Calculations with PBEsol in VASP 6.6.1 were performed for one candidate at a time, in order to identify among 14 crystals that contain carbon one whose maximum zone-centre phonon frequency without LO shift is 1444.26 cm⁻¹, within 40.00 cm⁻¹.

Values of the mean nearest-neighbour distance, obtained in earlier calculations, are available for all candidates and are listed below.

| candidate | mean nearest-neighbour distance (Å) |
|---|---|
| TaV2CN2 (P3m1) | 2.093 |
| TiWC (P3m1) | 2.104 |
| Hf3Ti2C5 (Immm) | 2.212 |
| NbSiC (P4/nmm) | 1.970 |
| KCaCO3F (P-6m2) | 1.768 |
| Zr2Nb2CN (P4mm) | 2.199 |
| CaCS3 (R-3c) | 1.928 |
| TaMoC2 (P-6m2) | 2.201 |
| Si4SnC5 (P3m1) | 1.900 |
| Nb2C (CdI2 type) | 2.180 |
| KCSN (Pbcm) | 1.734 |
| WSi3C4 (P3m1) | 1.903 |
| Si5Sn2C (P-42m) | 2.184 |
| Ti3C2N (I4/mmm) | 2.122 |

The selection was guided by earlier results for crystals that contain carbon, in which a larger mean nearest-neighbour distance is mostly accompanied by a lower maximum zone-centre phonon frequency without LO shift.

The first candidate is Si5Sn2C, whose maximum zone-centre phonon frequency without LO shift was calculated as 559.28 cm⁻¹. A crystal with a smaller mean nearest-neighbour distance was needed after this low value, and KCaCO3F, at 1.768 Å, was calculated, giving 1462.22 cm⁻¹. With this, the sought crystal was found after two runs in total.